At which share of Ta replaced by Fe does the lattice parameter a of Ta (bcc) come to 3.00 Å, within 0.02 Å? This is answered by PET-OMat-S calculations carried out in UPET. Results can be obtained at 0, 25, 50, 75 and 100 % and at no intermediate or additional settings.

A first run is made at 0 %, giving 3.32 Å. The opening run at the outermost setting gave too high a value. The search was accordingly continued on the only side left, with 50 %, for which 3.06 Å was obtained. Not far enough yet. The next run is made further on, at 75 %, and gives 2.96 Å. No setting meets the target. The target of 3.00 Å lies between the results for the neighbouring settings 50 % and 75 %, but neither result is within the tolerance. The closest is 75 %, with 2.96 Å. A straight-line interpolation between the two reaches the target at about 65 %.

All runs described above are listed below in the order in which they were made.

```
share replaced (%)	a (Å)
0	3.32
50	3.06
75	2.96
```